# The mean nearest-neighbour distance of ZnS (zinc blende) as a function of the share of Zn replaced by Mg

The target is a mean nearest-neighbour distance of 2.471 Å for ZnS (zinc blende), with a tolerance of 0.006 Å. The setting to be varied is the share of Zn replaced by Mg. All runs use PBE in ABINIT. Calculations are available only at the following settings: 0, 25, 50, 75 and 100 %.

We begin at 50 %. The result is 2.394 Å. The value is too low, but one run gives no direction. A further run at 75 % is needed. It yields 2.412 Å. The step was in the right direction but too small. The next setting is 100 %. There the value is 2.468 Å. This lies within the tolerance of the target, so the search ends.